This entry records a search for the biaxial strain in the (001) plane at which ThLaW2B8 (Amm2) has an in-plane stress of -8.64 GPa, to within 0.70 GPa. All runs use r2SCAN in VASP. No settings other than -1.5, -0.75, +0.75 and +1.5 % could be computed in this series.

The initial run at -0.75 % returned -3.94 GPa.

It is known that more stretching needs more tensile stress. As the present value is too high, the search moved to -1.5 %, which gave -8.18 GPa.

This result falls within the accepted tolerance around the target of -8.64 GPa. No further setting was tested.